The question is at which biaxial strain in the (0001) plane the mean nearest-neighbour distance of ZnS (wurtzite) reaches 2.3449 Å, within 0.0006 Å. We answer it with r2SCAN calculations in VASP. Only 0, +0.75, +1.5 and +2.25 % are possible settings for a run here.

The first calculation is at 0 %, and it gives 2.3328 Å. The current value is too low, and stretching a crystal usually moves its atoms apart. So the next run uses +0.75 %. The result is 2.3400 Å. Fit a straight line to the last two results and the target lands at roughly +1.26 %. At +1.5 %, the nearest setting, we get 2.3422 Å. From the last two runs, a straight line gives about +2.42 %. Closest available is +2.25 %, which gives 2.3449 Å. That is inside the tolerance. No further runs are needed.